The question is which of 10 crystals of space group I-4m2 has a band gap within 0.04 eV of 0.22 eV. LDA calculations in CP2K 2026.2 are done for one candidate at a time.

The following table gives the mean nearest-neighbour distance of every candidate. These values come from earlier calculations.

```
candidate,mean nearest-neighbour distance (Å)
Ti3Si4SnS16,2.2017
InSb,2.9897
AlGa2P3,2.3426
VInSi2O8,1.6871
AlSb2P3,2.4893
Si4Ge5Sn,2.4028
Ti4CN,2.0394
GaIn2Sb2As,2.6398
In3SbAs2,2.6599
Zn5TeSe2S2,2.3896
```

The choice was guided by earlier results for crystals of space group I-4m2, in which a larger mean nearest-neighbour distance mostly comes with a smaller band gap. The first calculation is for InSb and gives 0.00 eV. Too low a value calls for a smaller mean nearest-neighbour distance. The next candidate, In3SbAs2 with 2.6599 Å, gives 0.00 eV. The value is below the target, and AlSb2P3, with a smaller mean nearest-neighbour distance of 2.4893 Å, is tried next. It gives 0.00 eV. Since the value is too low, the next candidate should have a smaller mean nearest-neighbour distance. AlGa2P3 (2.3426 Å) is chosen and gives 1.47 eV. A straight line through the last two results puts the target at a mean nearest-neighbour distance of about 2.4673 Å. Of the crystals left, Si4Ge5Sn comes nearest, at 2.4028 Å, and gives 0.21 eV. The target is met by Si4Ge5Sn, with a value of 0.21 eV.